**Looking among crystals that contain tellurium for a given effective electron mass**

The target is an effective electron mass of 0.30 mₑ, within 0.03 mₑ, and the candidates are 13 crystals that contain tellurium. Calculations with PBE in the unnamed code are run for one of them at a time.

Before choosing, we list the minimum direct gap of each candidate, which earlier calculations have already provided.

<table>
<tr><th>candidate</th><th>minimum direct gap (eV)</th></tr>
<tr><td>Mg2TeSe (P-6m2)</td><td>1.27</td></tr>
<tr><td>MgPb4Te2Se3 (R3m)</td><td>0.66</td></tr>
<tr><td>Zn4Cd4Te7S (Cm)</td><td>0.47</td></tr>
<tr><td>Pb6TeSe4S (P-6m2)</td><td>0.89</td></tr>
<tr><td>Ba2CaTeO6 (Fm-3m)</td><td>3.09</td></tr>
<tr><td>Zn3HgTe2SeS (Cm)</td><td>0.34</td></tr>
<tr><td>Zn2Pb2Te3Se (R3m)</td><td>1.22</td></tr>
<tr><td>Zn3Pb3TeSe3S2 (P31m)</td><td>1.24</td></tr>
<tr><td>GeSnTeSe (R3m)</td><td>0.43</td></tr>
<tr><td>Te6Br2O11 (Cmcm)</td><td>2.55</td></tr>
<tr><td>GePb4Te2Se3 (Cm)</td><td>0.48</td></tr>
<tr><td>Li2ZrTeO6 (R3)</td><td>3.19</td></tr>
<tr><td>CdPbTe2 (P-4m2)</td><td>1.23</td></tr>
</table>

In earlier results for crystals that contain tellurium, the minimum direct gap and the effective electron mass mostly rise together: a larger minimum direct gap tends to come with a larger effective electron mass. This informs which candidate we take.

First we calculate CdPbTe2 and obtain 0.25 mₑ.

That is too low, so we turn to a crystal with a larger minimum direct gap: Mg2TeSe, whose minimum direct gap is 1.27 eV. It gives 0.32 mₑ.

The calculation for Mg2TeSe gives 0.32 mₑ, close enough to 0.30 mₑ, and we stop after two runs.